# Matching a required maximum gap near the Fermi level within point defects in crystals that contain indium

Which of 15 point defects in crystals that contain indium has a maximum gap near the Fermi level of 1.488 eV, within 0.030 eV? The maximum gap near the Fermi level is calculated with PBE in GPAW, one candidate at a time.

Earlier calculations give the distance to the site's neighbours for each candidate, as follows.

| candidate | crystal structure | defect | mean distance to neighbours (Å) |
|---|---|---|---|
| AlInO3 | R32 | 16.7% N | 2.0854 |
| Al3Ga2InAs6 | Cm | Sb-doped, cell of 24 atoms | 2.6590 |
| AlInAs2 | P-4m2 | 12.5% Si | 2.5318 |
| Al2In3As3P2 | R3m | Cd-doped, cell of 30 atoms | 2.5734 |
| InS | Pnnm | 6.25% As | 2.6874 |
| AlInSbAs | R3m | Pb-doped, cell of 28 atoms | 2.8632 |
| Al4In3As3P4 | R3m | Se-doped, cell of 42 atoms | 2.5862 |
| AlInAsP | Pm | Ge-doped, cell of 24 atoms | 2.5572 |
| AlInS3 | R3c | Br-doped, cell of 30 atoms | 2.9228 |
| Al4InAs2P3 | R3m | C-doped, cell of 30 atoms | 2.0361 |
| GaInSeS | – | Zn-doped, sheet, cell of 36 atoms | 2.4895 |
| Al2In2AsP3 | R3m | Zn-doped, cell of 32 atoms | 2.4543 |
| AlIn3O6 | R3 | 8.33% Ge | 2.0028 |
| YScInN3 | Imm2 | Sn-doped, cell of 30 atoms | 2.3137 |
| In2S3 | R-3c | Mg-doped, cell of 30 atoms | 2.6115 |

Earlier results for point defects in crystals that contain indium show that a larger distance to the site's neighbours mostly goes with a smaller maximum gap near the Fermi level. This guides the choice of candidates.

Starting with Se-doped Al4In3As3P4 gives a maximum gap near the Fermi level of 0.573 eV. The result lies below the target, so AlIn3O6 with 8.33% Ge is tried next, as its distance to the site's neighbours is smaller (2.0028 Å). It gives 1.491 eV. The result is within the tolerance. This crystal is the one sought, found after two runs.